## Adjusting share of S replaced by Se to reach a chosen lattice parameter a for ZnS (zinc blende)

Runs with RPBE in GPAW 26.7.0 are used to pin down the share of S replaced by Se at which the lattice parameter a of ZnS (zinc blende) equals 5.59 Å, to within 0.01 Å. Only 0, 25, 50, 75 and 100 % are on offer as run settings.

First run at 100 %: 5.80 Å. As the opening run used the end-most setting and the result was too high, the search can only go one way from here. 50 % gave 5.65 Å.

On a straight line through the last two results, the target would lie at about 30 %. The nearest setting to hand is 25 %. It gives 5.58 Å. This meets the target of 5.59 Å to within the tolerance, and the search ends.